Target ionisation energy: 5.120 eV, within 0.100 eV. Candidates: 10 single layers. Calculated one by one, SCAN, VASP 6.6.1. Structures were relaxed beforehand with a different method, PBE. Each candidate already has a calculated band gap. The values are below.

| candidate | band gap (eV) |
|---|---|
| CdGeCl6 | 2.904 |
| SbAsN2 | 2.071 |
| Bi2TeSe2 | 1.227 |
| CdSiCl6 | 4.303 |
| CdSnCl6 | 3.409 |
| Pb2SO | 1.506 |
| Sc4Se3S3 | 1.873 |
| WMoS4 | 1.802 |
| Sb2Te3 | 0.776 |
| MgHgCl4 | 2.923 |

Earlier results on single layers: band gap and ionisation energy mostly rise together. A larger band gap usually means a higher ionisation energy. This guides which candidate to try. Run 1 is CdSiCl6. Its ionisation energy comes out at 7.980 eV. Too high. Next comes Sc4Se3S3, whose band gap is smaller at 1.873 eV. Its result is 6.899 eV. Over target, so smaller band gap next. Candidate Sb2Te3, band gap 0.776 eV. Result: 5.067 eV. This is the one. We stop here.